This section determines the pressure at which the mean nearest-neighbour distance of Lu4PdGe8 (Pmm2) reaches 2.635 Å, within 0.003 Å, using PBEsol calculations in GPAW 26.7.0. Calculations are available only at the settings 0, 2.5, 5 and 10 GPa.

A first calculation at 0 GPa yields 2.669 Å. It is known that pressure usually brings the atoms closer together. As the result so far is too high, the search moves to 5 GPa, where the value is 2.635 Å. The result therefore matches the target of 2.635 Å within the tolerance, and no further runs are needed.